ZrTiGe2O6 (I4mm): the pressure needed for a target band gap

Calculations with PBEsol in GPAW determine at which pressure the band gap of ZrTiGe2O6 (I4mm) reaches 1.380 eV, to within 0.006 eV. Calculations are available only at 0, 5, 10 and 15 GPa.

The search starts at 0 GPa, which gives 1.460 eV. An extreme setting was tried first and returned a value above the target. The search continues on the one side left, with 5 GPa, which gives 1.414 eV. A straight line through the last two runs reaches the target at about 8.7 GPa. The nearest available setting, 10 GPa, gives 1.379 eV. The value falls within the tolerance, and no further runs are needed.